At which share of Ge replaced by Sn does the lattice parameter a of SiGe3S8 (C2) reach 8.790 Å, within 0.020 Å? Calculations with PBE in SIESTA are used to answer this question. Calculations are available only at the following settings: 0, 33.3, 66.7 and 100 %.

An initial run is made at 0 %, and it gives 8.515 Å. The search began at the very edge of the available settings, and that first result fell short. The next step was therefore 66.7 %, and it produced 8.785 Å. The result falls within the tolerance, which concludes the search.